### Finding the thickness of a film with (11-20) faces that gives MgGeN2 (P3m1) a chosen ionisation energy

The aim is to find the thickness of a film with (11-20) faces giving MgGeN2 (P3m1) an ionisation energy of 5.97 eV, accurate to 0.02 eV. Each run is an HSE06@PBE calculation in GPAW. The crystal structures were relaxed beforehand with PBEsol. Only the settings 4.8, 6.4, 8 and 9.6 Å are available for runs.

Starting at 4.8 Å, the result is 6.09 eV. The first run used the setting at one end of the range, and its value came out too high. That leaves only the settings on one side, so 8 Å is tried next. It gives 5.81 eV. Since the results at 4.8 Å and 8 Å bracket the target, we try 6.4 Å, which lies between them, and get 5.96 eV. That is close enough to the target of 5.97 eV, and the search stops after three runs.